Setting the mean nearest-neighbour distance of W2Te2SeS (P3m1) by varying the biaxial strain in the (0001) plane

At which biaxial strain in the (0001) plane does the mean nearest-neighbour distance of W2Te2SeS (P3m1) come to 2.558 Å, within 0.001 Å? This question is answered here with SevenNet-0+D3(BJ) calculations in SevenNet. Only the settings -3, -1.5, 0, +1.5 and +3 % were available for the runs.

A first run was made at 0 % and gave 2.565 Å.

It is known that stretching a crystal usually moves its atoms apart. As the current value was too high, this pointed towards -3 %, and that run returned 2.552 Å.

A straight line through the last two runs reaches the target at about -1.6 %, so the next run was made at the nearest available setting, -1.5 %, which gives 2.558 Å.

This meets the target of 2.558 Å within the tolerance, which brought the search to an end.